The question addressed is at which pressure the density of Na (bcc) comes to 1.55 g/cm³, within 0.10 g/cm³. It is answered with PBEsol calculations in the unnamed code. Calculations can be carried out at -1, 0, 3, 7, 15, 30, 50, 75 and 100 GPa and at no other settings.

At 0 GPa, a value of 1.05 g/cm³ is obtained in the first run. The value obtained so far is too low. Since pressure raises the density, 15 GPa was run next, and 1.94 g/cm³ was obtained.

From a straight line through the two most recent results, the target is expected near 8.4 GPa. At 7 GPa, the closest available setting, 1.59 g/cm³ is obtained. The target of 1.55 g/cm³ is thereby met within the tolerance. No further runs are needed.